Using SIESTA 5.4.2 with PBE, we calculate the ionisation energy of 11 films with (11-20) faces, one at a time, until one reaches 4.53 eV within 0.08 eV. The crystal structures were relaxed beforehand with LDA. We start from the band gap of the candidates, as found in earlier calculations.

| candidate | crystal structure | film | band gap (eV) |
|---|---|---|---|
| NaNbSeS(11-20) | P-6m2 | 8.5 Å | 0.154 |
| InAs(11-20) | wurtzite | 6.4 Å | 1.067 |
| AlInSbAs(11-20) | P3m1 | 4.3 Å | 1.626 |
| ScInCdO4(11-20) | R3m | 3.4 Å | 2.138 |
| Zr2HfS6(11-20) | P-3m1 | 9.3 Å | 0.487 |
| Ga2AsP(11-20) | R3m | 7.8 Å | 1.088 |
| Si2Ge5C(11-20) | P3m1 | 9.4 Å | 0.180 |
| LaYO3(11-20) | P-3m1 | 7.5 Å | 3.196 |
| BaCuP(11-20) | P6_3/mmc | 4.1 Å | 0.941 |
| Ga3As2N(11-20) | P3m1 | 7.4 Å | 0.966 |
| ScZnAlO4(11-20) | R3m | 4.8 Å | 3.118 |

Since earlier results for films with (11-20) faces mostly pair a larger band gap with a higher ionisation energy, we choose candidates accordingly. Starting with Ga3As2N(11-20), we obtain an ionisation energy of 5.01 eV. The value is above the target. The next candidate should have a smaller band gap. Si2Ge5C(11-20) has 0.180 eV, and it gives 4.53 eV. The search ends here, since this crystal is the one that matches 4.53 eV.